### Locating the strain along [001] under uniaxial stress at which Zr2HfTiO8 (C222) attains a target band gap

At which strain along [001] under uniaxial stress does the band gap of Zr2HfTiO8 (C222) come to 5.330 eV, within 0.005 eV? This question is addressed by PBEsol0 calculations performed with VASP 6.6.1. All structures had been optimised with PBEsol before the present calculations. The search is restricted to the discrete settings -1.6, -0.8, 0, +0.8 and +1.6 %.

A first run is performed at 0 % and gives 5.304 eV. The value is too low. Since one run alone does not show which way to proceed, a further run is made at +0.8 %, which yields 5.278 eV. The last two runs, joined by a straight line, indicate a setting of about -0.80 %. The nearest available choice is -0.8 %, returning 5.328 eV. Agreement with 5.330 eV is thus achieved within the tolerance, concluding the search after three runs.